Search among crystals of two elements for a target elastic constant C12

Among 14 crystals of two elements, we look for one with an elastic constant C12 of 21.2 GPa within 5.0 GPa. The elastic constant C12 is calculated for one candidate at a time with SevenNet-0 in SevenNet 0.13.0. We list the volume per atom of the candidates in the table below. The values are taken from earlier calculations.

```
candidate	structure	volume per atom (Å³)
RuSi2	fluorite	15.34
CdO	wurtzite	17.03
InAg3	Cu3Au type	19.03
FeCo4	I4/mmm	10.80
YAl3	Cu3Au type	19.38
HfRu	CsCl type	17.12
Ni3B	R-3c	9.98
TaPt4	I4/m	16.00
WSi2	I4/mmm	13.70
NbMo	CsCl type	17.02
ZrRu	CsCl type	17.68
Li3Y	Fm-3m	23.67
Zr2V	P-6m2	20.21
PdTe2	Pa-3	24.97
```

We rely on a trend found in earlier results for crystals of two elements. A larger volume per atom there mostly comes with a lower elastic constant C12. This trend informs which candidate to try.

The first calculation, for NbMo, gives 196.4 GPa. Since the value is too high, Li3Y is taken next for its larger volume per atom of 23.67 Å³. The result is 18.8 GPa. This crystal is the one that was sought. Its value matches the target of 21.2 GPa within the tolerance.